At which biaxial strain in the (10-10) plane does the volume per atom of TiSi3O8 (P3m1) come to 19.256 Å³, within 0.040 Å³? We answer this with SevenNet-l3i5 calculations in SevenNet. Runs are available at 0, +1.5, +3 and +4.5 % and at no other setting.

Our first run uses 0 % and returns 19.013 Å³. With the value too low, the study turns to the side that the physics favours, because stretching a crystal usually gives it more volume. It runs +3 % and obtains 19.532 Å³. The linear estimate from the last two runs points to about +1.4 %, so we run at +1.5 %, the closest available setting. It yields 19.270 Å³. This falls inside the tolerance, and no further run is needed.